This section searches 14 crystals of space group Fd-3m for one whose band gap is 3.88 eV, within 0.20 eV. Each candidate is calculated separately with PBEsol in Quantum ESPRESSO. Values of mean nearest-neighbour distance from earlier calculations are available for all candidates and are given below.

| candidate | mean nearest-neighbour distance (Å) |
|---|---|
| FeNi | 2.48 |
| LiGa | 2.66 |
| ScAlN2 | 2.11 |
| CO2 | 1.37 |
| SiO2 | 1.61 |
| RbOs2S6 | 2.45 |
| Co3O4 | 1.90 |
| La2Pt2O7 | 2.11 |
| NaTa2O6 | 2.11 |
| Cd2Sb2O7 | 2.05 |
| Nb2Pb2O7 | 2.08 |
| Ca2Nb2O7 | 2.05 |
| CdAg | 2.86 |
| NaAlO2 | 2.12 |

The choice was guided by a trend found in earlier results for crystals of space group Fd-3m: where the mean nearest-neighbour distance is larger, the band gap is mostly smaller. The first calculation, for La2Pt2O7, yields a band gap of 0.88 eV. The result lies below the target, so CO2, whose mean nearest-neighbour distance is smaller at 1.37 Å, is calculated next. It yields 3.99 eV. As the result lies within the tolerance, the search ended with this crystal.